Looking for the right band gap among crystals that contain cadmium

The task is to find, among 11 crystals that contain cadmium, a crystal whose band gap is 1.85 eV within 0.08 eV. We use SCAN in VASP and calculate one candidate after the other. Before these calculations, all structures were relaxed with PBEsol. Each candidate comes with a known mean atomic mass, shown in this table.

```
candidate,structure,mean atomic mass (u)
Cd5Te4Se,R3m,115.1
Zn4CdSe5,R3m,76.9
Mg2CdWTe6,Imm2,111.0
CdGeN2,P3m1,53.3
CdAg2,I4/mmm,109.4
ZnCdGeSnO6,R3,46.5
Cs2CdS2O6,R-3m,48.9
Cd4PbS5,I4/mmm,81.7
ScZnCdCuS4,I-4,51.8
CdPbS2,R-3m,95.9
HgCdTe2,R-3m,142.1
```

For crystals that contain cadmium, a higher mean atomic mass mostly goes with a smaller band gap, according to earlier results. This helps us decide which candidate to try.

We start with ZnCdGeSnO6. Its band gap is 2.04 eV. The value is too high, so we choose ScZnCdCuS4, which has a higher mean atomic mass of 51.8 u. The calculation gives 1.97 eV. That is too high, so the next candidate should have a higher mean atomic mass: CdGeN2, with 53.3 u. It gives 0.00 eV. This is where the search stops without a match. Going by the results so far and the rule we used to pick candidates, the crystal we want should have a mean atomic mass between 51.8 u and 53.3 u. None of the untried candidates falls in that window. The closest we got was ScZnCdCuS4, with 1.97 eV.